Si3Ge (P-4m2): reaching a target mean nearest-neighbour distance by varying the biaxial strain in the (001) plane

Using VASP 6.6.1 with r2SCAN, we search for the biaxial strain in the (001) plane at which the mean nearest-neighbour distance of Si3Ge (P-4m2) equals 2.3531 Å to within 0.0010 Å. Only the following settings can be computed: -2.4, -1.6, -0.8 and 0 %.

Our starting point is 0 %. There the result is 2.3693 Å. The result is too high. Physics helps with the next choice here: stretching a crystal usually moves its atoms apart. Following this, we move to -0.8 %, which gives 2.3615 Å. A straight line through the last two runs reaches the target at about -1.66 %. The nearest setting available is -1.6 %, which gives 2.3535 Å. That lies close enough to the target of 2.3531 Å, and the search is complete after three runs.

Let us collect the runs from this section in one table, keeping the order in which they were done.

| strain (%) | mean nearest-neighbour distance (Å) |
|---|---|
| 0 | 2.3693 |
| -0.8 | 2.3615 |
| -1.6 | 2.3535 |